### Tuning the lattice parameter a of WSe2 (P6_3/mmc) by share of Se replaced by S

To find the share of Se replaced by S at which WSe2 (P6_3/mmc) had a lattice parameter a of 3.28 Å, within 0.01 Å, a series of r2SCAN+D3(BJ) calculations was run in VASP 6.6.1. Runs were possible at 0, 12.5, 50, 87.5 and 100 % and at no intermediate or further settings.

A first run was made at 50 % and gave 3.23 Å. The value was too low. Since one run alone did not show which way to go, a second run followed at 12.5 %, giving 3.28 Å. That value was close enough to 3.28 Å, and no further runs were made. In total the search took two runs.